Target: a surface energy of 0.798 J/m², within 0.040 J/m², among 8 films with (0001) faces. Each candidate is calculated separately with MACE-MPA-0+D3(BJ) in MACE 0.3.16.

Here is the mean nearest-neighbour distance for each candidate, taken from earlier calculations.

| candidate | crystal structure | film | mean nearest-neighbour distance (Å) |
|---|---|---|---|
| In2O3(0001) | R-3c | 12.1 Å | 2.103 |
| Al2O3(0001) | R-3c | 6.5 Å | 1.783 |
| Si3N4(0001) | P6_3/m | 5.8 Å | 1.667 |
| ScInO3(0001) | R-3 | 9.6 Å | 2.077 |
| YbMg2Sb2(0001) | P-3m1 | 22.2 Å | 2.877 |
| La2O3(0001) | P-3m1 | 6.0 Å | 2.419 |
| AlGaO3(0001) | R-3 | 13.4 Å | 1.869 |
| Gd2O3(0001) | P-3m1 | 17.5 Å | 2.308 |

Guide for the choice: in earlier results for films with (0001) faces, those with a larger mean nearest-neighbour distance mostly have a lower surface energy.

Candidate 1 is La2O3(0001), with a surface energy of 0.938 J/m². The result is above the target, so the next candidate should have a larger mean nearest-neighbour distance. YbMg2Sb2(0001) has 2.877 Å and comes out at 0.817 J/m². This result fits, so this crystal is the answer and the search ends.